At what biaxial strain in the (0001) plane does the effective electron mass of MoTe2 (P6_3/mmc) reach 0.51 mₑ, within 0.01 mₑ? Calculations with LDA in GPAW answer this. The geometries come from an earlier relaxation with rev-vdW-DF2. Calculations can be done for -1.5, -0.75, 0, +0.75 and +1.5 % and for no other setting.

Start at +1.5 %. This gives 0.53 mₑ. The value from the first run is too high. That run used an extreme setting, so every remaining setting lies on one side. We try +0.75 % next and get 0.51 mₑ. This is within the tolerance. The search ends.